Maximum zone-centre phonon frequency without LO shift across crystals of space group Imm2

Question: which of 12 crystals of space group Imm2 has a maximum zone-centre phonon frequency without LO shift of 201 cm⁻¹, within 20 cm⁻¹? We calculate the maximum zone-centre phonon frequency without LO shift one candidate at a time, using PBE in CP2K.

The table below shows the volume per atom for each candidate. These values come from earlier calculations.

\begin{tabular}{lr}
\hline
candidate & volume per atom (Å³) \\
\hline
Ge3Sn3Pb4 & 35.3 \\
La2AlPtGe2 & 23.9 \\
In3AsP2 & 27.7 \\
TiMoN2 & 9.9 \\
TaNbN2 & 10.9 \\
AlB2Sb3 & 22.1 \\
La2AlPtSn2 & 27.3 \\
TaNbBi2 & 23.7 \\
AlIn2Sb3 & 34.6 \\
Ge3SnSe2S2 & 23.9 \\
Cd2HgSeS2 & 27.8 \\
La2AlPtPb2 & 28.2 \\
\hline
\end{tabular}

We pick candidates using earlier results for crystals of space group Imm2. In that group, a larger volume per atom mostly means a lower maximum zone-centre phonon frequency without LO shift. Candidate 1 is La2AlPtGe2. It gives 334 cm⁻¹. Above target. The next choice is La2AlPtPb2, with a larger volume per atom of 28.2 Å³. Its result is 296 cm⁻¹. This is too high. So we pick a crystal with a larger volume per atom: AlIn2Sb3, at 34.6 Å³. It gives 290 cm⁻¹. Since the value is too high, we look for a larger volume per atom. Ge3Sn3Pb4 has 35.3 Å³. It gives 204 cm⁻¹. This crystal matches the target within the tolerance. The search is done.